Ca2TeSe (R3m): finding the strain along [0001] under uniaxial stress that gives a chosen mean nearest-neighbour distance

At what strain along [0001] under uniaxial stress does the mean nearest-neighbour distance of Ca2TeSe (R3m) reach 2.8718 Å, within 0.0006 Å? Calculations with PBEsol in VASP answer this question. Runs are possible at -1.5, -0.75, 0, +0.75 and +1.5 % and at no other setting.

A first calculation at 0 % gives 2.8750 Å.

The current value is too high. Since stretching a crystal usually moves its atoms apart, the setting should move accordingly. The next run uses -1.5 %. Its value is 2.8696 Å.

A linear estimate from the last two runs puts the target near -0.89 %. We run at -0.75 %, the closest available setting, and obtain 2.8722 Å.

This value is close enough to the target of 2.8718 Å. No further run is needed.